This search looked for the pressure that gave CoCuAg (Imm2) a lattice parameter c of 8.26 Å, within 0.01 Å. The lattice parameter c was calculated with EAM, using LAMMPS. Runs were possible only at the settings 0, 3, 6 and 9 GPa, so the calculations were limited to these values.

I started at 0 GPa, which gave 8.39 Å.
At this point the value was too high. From physics, pressure usually shortens the lattice parameters. Following this, 6 GPa was run next and gave 8.26 Å.
This result was close enough to the target of 8.26 Å, and the search was stopped after two runs.